### A target mean nearest-neighbour distance among crystals of space group P2_1/m

Here the search runs over 9 crystals of space group P2_1/m, seeking a mean nearest-neighbour distance of 2.539 Å within 0.030 Å. We compute one candidate at a time, with PET-MAD-S 1.6 in UPET.

As a guide, the following table lists the mean atomic mass of each candidate, which is known beforehand.

```
candidate  mean atomic mass (u)
Ta2Se3                    119.8
HfTaSi4                    78.6
BaSeO3                     52.9
ZrHfSi2                    81.5
LaAsS3                     62.0
Si2GeSb4                   88.0
HfTiSi4                    56.4
PbSO3                      57.5
Si2GeSn                    61.9
```

Earlier results for crystals of space group P2_1/m show that those with a higher mean atomic mass mostly have a larger mean nearest-neighbour distance. This guides the choice of the next candidate.

For the first candidate, Ta2Se3, the calculation gives 2.580 Å. To bring the value down, we pick ZrHfSi2, whose mean atomic mass of 81.5 u is lower. This yields 2.571 Å. The result lies above the target. We therefore move to LaAsS3, with a lower mean atomic mass of 62.0 u, and obtain 2.382 Å. From a straight line through the last two results, the target should lie at a mean atomic mass of about 78.2 u. Among the remaining crystals, HfTaSi4 is closest with 78.6 u. Its result is 2.528 Å. Since the result lies within the tolerance, this is the crystal sought and no further candidates need checking.